The biaxial strain in the (110) plane that gives In (I4/mmm) a chosen mean nearest-neighbour distance

The task is to find the biaxial strain in the (110) plane that brings the mean nearest-neighbour distance of In (I4/mmm) to 3.2572 Å, within 0.0020 Å. Each run uses PBEsol in VASP. Only the settings 0, +0.5, +1 and +1.5 % are available for this search.

The search begins at 0 %, which yields 3.2786 Å. The first result, from a setting at the end of the range, lies above the target. The remaining settings all lie on one side, and the search picks +0.5 % from them. This run returns 3.2769 Å. The direction is right, the step too small. The next run, at +1.5 %, gives 3.2435 Å. A straight line through the two latest results meets the target near +1.09 %. The closest available setting is +1 %, which gives 3.2561 Å. This result is close enough to 3.2572 Å, and the search ends after four runs.